Which of 12 crystals that contain lead has a mean nearest-neighbour distance of 2.822 Å, within 0.030 Å? We answer this by calculating the mean nearest-neighbour distance of one candidate after another with vdW-DF-cx in SIESTA.

For each candidate, the mean atomic mass is available in advance, as listed below.

| candidate | structure | mean atomic mass (u) |
|---|---|---|
| Pt5PbSb | P4/mmm | 186 |
| ZrTiPb2O6 | Pmm2 | 65 |
| TiPbSO2 | P4/mmm | 64 |
| HfSnPb2O6 | C2/m | 81 |
| AlSiPbH | P3m1 | 66 |
| HgPbS2 | R3m | 118 |
| SiSn3Pb | R3m | 118 |
| CdPbAsCl | P3m1 | 107 |
| Hg2Pb3S5 | C2/m | 118 |
| HfPbN2 | P4/nmm | 103 |
| SiSnPbC | Pmm2 | 92 |
| Ge2SnPb | P-4m2 | 118 |

The choice of candidates follows a trend from earlier results for crystals that contain lead: a higher mean atomic mass mostly comes with a larger mean nearest-neighbour distance. As the first candidate, ZrTiPb2O6 has a mean nearest-neighbour distance of 2.063 Å. Being below the target, the result calls for a higher mean atomic mass. The next candidate, HgPbS2 at 118 u, gives 2.641 Å. Since the result falls short of the target, the next candidate has a higher mean atomic mass. This is Pt5PbSb (186 u), which gives 2.806 Å. This crystal meets the target, and no further candidates are examined.